Finding the pressure that gives TaSbP2I2 (P-6m2) a target lattice parameter a

Using PBE+D3(BJ) in VASP, we looked for the pressure at which the lattice parameter a of TaSbP2I2 (P-6m2) equals 3.790 Å to within 0.002 Å. The settings open to us are 0, 0.5, 1, 1.5 and 2 GPa, and no runs are possible in between.

Starting from 0.5 GPa, the result is 3.811 Å.

Our current value is too high. Physics points the way here: pressure usually shortens the lattice parameters. Following that, we moved to 1 GPa and obtained 3.801 Å.

A straight line through the last two runs reaches the target at about 1.55 GPa. The nearest available setting is 1.5 GPa, and it gives 3.790 Å.

With that, the result sits within the tolerance of the target, and the search closes after three runs.